A minimum direct gap of 0.7 eV, within 0.1 eV, is sought among 11 crystals that contain aluminium. Candidates are calculated one after another with SCAN in GPAW. Before the calculations, all structures were relaxed with PBEsol. The mean atomic mass of each candidate is already known. It is listed below.

| candidate | structure | mean atomic mass (u) |
|---|---|---|
| AlGaS3 | R32 | 39 |
| ScAlN2 | P3m1 | 25 |
| AlGaSbAs | R3m | 73 |
| Al2BSbAs2 | Imm2 | 56 |
| Al5InAs6 | Pmm2 | 58 |
| NbAlO4 | C2/m | 31 |
| ScAl2InN4 | Pm | 34 |
| Al2BAs2P | P3m1 | 41 |
| Al2SbAs | P3m1 | 63 |
| Al2InN3 | P-3m1 | 35 |
| AlCuO2 | P6_3/mmc | 31 |

Earlier results for crystals that contain aluminium suggest a rule. A higher mean atomic mass mostly comes with a smaller minimum direct gap. Candidates were chosen with this in mind. The search begins with AlGaS3, which gives 2.0 eV. The value is too high. The search moves to a higher mean atomic mass. Al2BSbAs2, with 56 u, gives 1.7 eV. This lies above the target. A higher mean atomic mass is needed. AlGaSbAs has 73 u and gives 0.7 eV. This crystal is therefore the one sought.